**Finding the right pressure for the mean nearest-neighbour distance of Ba2NbSbTe6 (P-3m1)**

The question was at which pressure the mean nearest-neighbour distance of Ba2NbSbTe6 (P-3m1) reaches 3.0023 Å, to within 0.0010 Å. I've tried to answer it with PBEsol calculations in GPAW 26.7.0. I should mention that I'm limited to 0, 1, 2 and 3 GPa, and runs at any other setting aren't possible.

Starting at 0 GPa, I obtained 3.0214 Å. So far the value had come out too high. As pressure usually brings the atoms closer together, the sensible next step was 1 GPa, and that run gave 3.0131 Å. Fitting a straight line to the last two runs points to about 2.3 GPa. The run at 2 GPa, as close to that as the settings allow, gave 3.0024 Å. That falls within the tolerance, so no further runs were needed.